Sought: which of 10 crystals that contain tellurium has a shear modulus of 17.0 GPa, within 0.9 GPa. The shear modulus is calculated with PET-OMat-S in UPET, one candidate at a time. Known volume per atom of the candidates, from previous calculations:

| candidate | volume per atom (Å³) |
|---|---|
| PtGeTeSe (P4/mmm) | 21.7 |
| MgTe (R3m) | 34.5 |
| MgZn2HgTe4 (Cm) | 32.5 |
| MgSnTe2 (R-3m) | 29.9 |
| HgSnTeS (P4/mmm) | 27.7 |
| Sn6TeSe2S3 (P2/m) | 27.3 |
| Hf6FeTeS (P-6) | 19.3 |
| Cd4TeS3 (Pmm2) | 28.4 |
| MgCd5Te4Se2 (P3m1) | 33.8 |
| La2ZnP2Te (P-6m2) | 33.6 |

The choice was guided by earlier results for crystals that contain tellurium: where the volume per atom is larger, the shear modulus is mostly lower.

HgSnTeS is calculated first. Its shear modulus comes out as 18.7 GPa. The result is too high, so a crystal with a larger volume per atom is taken next: Cd4TeS3, with 28.4 Å³. It gives 16.2 GPa. This crystal is the one sought, and the search ends.